The aim is to find the biaxial strain in the (0001) plane that brings the volume per atom of VSbAs2F2 (P-6m2) to 15.55 Å³, within 0.09 Å³. Each run is a PBE+D3(BJ) calculation in GPAW 26.7.0. For reference, the available settings are -4.5, -3, -1.5 and 0 %, and no others.

At -4.5 %, the first calculation yields 15.32 Å³. It is known that stretching a crystal usually gives it more volume. With the current value too low, the next setting to try is -1.5 %, which yields 16.18 Å³.

A linear estimate based on the two most recent runs points to about -3.7 %. Running at the nearest setting, -3 %, gives 15.76 Å³. No setting meets the target of 15.55 Å³. The neighbouring settings -4.5 % and -3 % give results on either side of it, and both fall outside the tolerance. Of these, -3 % comes closest at 15.76 Å³. Interpolating linearly, the target would be reached at about -3.7 %.